# Matching a wanted defect formation energy within oxygen vacancies in crystals that contain oxygen

The task is to find which of 9 oxygen vacancies in crystals that contain oxygen reaches a defect formation energy of 6.41 eV ±0.10 eV. Candidates are run one by one with PBE in the unnamed plane-wave code. Here are the candidates with their maximum shift of a host atom, taken from earlier calculations:

```
candidate	crystal structure	defect	max. shift of a host atom (Å)
LaAgO2	P6_3/mmc	O vacancy, cell of 31 atoms	0.395
Sr3Ti2O7	I4/mmm	O vacancy (site 3 of 3), cell of 47 atoms	0.241
Ba2Sr2RuMoO8	Amm2	O vacancy (site 2 of 5), cell of 27 atoms	0.424
Ba2NbFeO6	Amm2	O vacancy (next to 1 Nb), cell of 29 atoms	0.205
YAlO3	Pnma	O vacancy (4-fold site), cell of 39 atoms	0.038
ZrHf2Si4SnO16	Immm	O vacancy (site 2 of 5), cell of 23 atoms	0.265
BaSrNb2O6	P4/mmm	O vacancy (6-fold site), cell of 29 atoms	0.067
CsNaH2O2	Pm	O vacancy (6-fold site), cell of 47 atoms	1.179
GaInCuO4	R3m	O vacancy (next to 1 Ga), cell of 27 atoms	0.451
```

For oxygen vacancies in crystals that contain oxygen, previous calculations show maximum shift of a host atom and defect formation energy mostly moving in opposite directions: a larger maximum shift of a host atom, a lower defect formation energy. The choice follows from that.

1. I started with the O vacancy in CsNaH2O2. Its defect formation energy comes out as 3.54 eV.
2. As the value fell short of the target, the O vacancy in Ba2Sr2RuMoO8, whose maximum shift of a host atom is smaller at 0.424 Å, was calculated next and gave 5.07 eV.
3. Too low. A smaller maximum shift of a host atom should help, so the next candidate is the O vacancy in BaSrNb2O6, with a maximum shift of a host atom of 0.067 Å. It gives 6.01 eV.
4. Fell short. Next, the O vacancy in YAlO3, whose maximum shift of a host atom is smaller at 0.038 Å, gives 6.43 eV.

That is the one, so no further candidates need to be checked.